Question: which of the 10 crystals of space group Pmn2_1 that contain germanium reaches a longitudinal speed of sound of 4.480 km/s, within 0.070 km/s? It is answered by calculating one candidate at a time with PET-OMat-S in UPET.

Known mean nearest-neighbour distances of the candidates, from earlier calculations, are listed below.

| candidate | mean nearest-neighbour distance (Å) |
|---|---|
| Ni2SiGe | 2.3256 |
| TiNiGePb | 2.6260 |
| TiIrGe2 | 2.5512 |
| NiRuGe2 | 2.4254 |
| NiIrSiGe | 2.3920 |
| NiIrGe2 | 2.4390 |
| NiPdGe2 | 2.4406 |
| NiPtGe | 2.3940 |
| NiPtSiGe | 2.3883 |
| MoGeO5 | 1.8385 |

For crystals of space group Pmn2_1 that contain germanium, earlier results suggest that a larger mean nearest-neighbour distance mostly comes with a lower longitudinal speed of sound. The candidates are picked with this in mind.

Candidate one, NiPtSiGe, has a longitudinal speed of sound of 4.620 km/s. Above the target: a larger mean nearest-neighbour distance is needed, and NiIrGe2, at 2.4390 Å, gives 4.584 km/s. By a linear estimate from the last two results, the target lies at a mean nearest-neighbour distance near 2.5855 Å. Closest among the rest is TiIrGe2, at 2.5512 Å, which gives 4.462 km/s. Match found. The search is complete after three runs.